Searching films that contain cadmium for a given ionisation energy

Problem: from 10 films that contain cadmium, find a crystal with an ionisation energy of 5.431 eV (tolerance 0.070 eV). The ionisation energy is computed with LDA in SIESTA 5.4.2 for one candidate at a time. All calculations used structures previously relaxed with PBE. For each candidate, the table lists the band gap obtained in earlier calculations.

```
candidate             crystal structure    film  band gap (eV)
Zn3Cd3TeSe3S2(10-10)               P31m  12.6 Å           1.53
CdSiO3(100)                        C2/m  13.5 Å           1.98
Zn4CdS5(100)                      I-4m2   7.8 Å           2.15
CdHgS2(11-20)                      P3m1   8.4 Å           1.45
CdAs(001)                          Pbca  12.3 Å           0.36
Y4CdAs4S(11-20)                     R3m   9.0 Å           1.07
ZnCd4Te5(100)                      Imm2   4.6 Å           2.17
ZnCdSb4(110)                       F222   4.6 Å           0.24
Zn3Cd2SeS4(11-20)                   R3m   8.0 Å           2.06
Zn4CdSe5(100)                     I-4m2   4.1 Å           2.35
```

For films that contain cadmium, earlier results indicate that a larger band gap mostly goes with a higher ionisation energy. The search uses this relation.

1. The calculation for Y4CdAs4S(11-20), the first candidate, gives an ionisation energy of 4.470 eV.
2. A candidate with a larger band gap should bring the value up. The next one is CdSiO3(100), whose band gap is 1.98 eV, and it gives 7.408 eV.
3. From a linear estimate, the target corresponds to a band gap of roughly 1.37 eV. We therefore calculate CdHgS2(11-20), whose band gap of 1.45 eV is nearest to this, and obtain 6.148 eV.

After three runs, the search stops. The guiding rule, applied to the results so far, calls for a band gap between 1.07 eV and 1.45 eV, and no candidate that remains untried has a band gap in that interval. The nearest value was found for CdHgS2(11-20): 6.148 eV.